The question addressed was at which biaxial strain in the (001) plane the mean nearest-neighbour distance of MgAl3B8 (Pmmm) attains 1.952 Å, within 0.002 Å. It was answered by PBEsol calculations performed with the unnamed code. For this search, computations are limited to the settings 0, +1.2, +2.4 and +3.6 %.

A first calculation was made at 0 %, yielding 1.945 Å. A value that is too low has been obtained up to this point. Since stretching a crystal usually moves its atoms apart, the setting +1.2 % is selected next, and the result is 1.957 Å. No setting is found that meets the tolerance. The results for the neighbouring settings 0 % and +1.2 % enclose the target of 1.952 Å without reaching it closely enough. The best result, 1.957 Å, is recorded for +1.2 %. Linear interpolation gives about +0.7 % as the point where the target would be met.